The question here is what strain along [110] under uniaxial stress brings the mean nearest-neighbour distance of ZnS (zinc blende) to 2.352 Å, to within 0.001 Å. Calculations with SevenNet-l3i5 in SevenNet 0.13.0 answer it. Calculations were possible at -2.4, -1.6, -0.8 and 0 %, and at no other settings.

Run 1 at 0 % comes out at 2.360 Å. Stretching a crystal usually moves its atoms apart. Given that the value is too high, -0.8 % is the sensible next setting, and it gives 2.356 Å. A straight line through the last two runs reaches the target at about -1.60 %. The nearest available setting is -1.6 %, which gives 2.352 Å. This one is inside the tolerance, and the search ends with three runs.

The table below lists every run so far, oldest first.

```
strain (%)	mean nearest-neighbour distance (Å)
0	2.360
-0.8	2.356
-1.6	2.352
```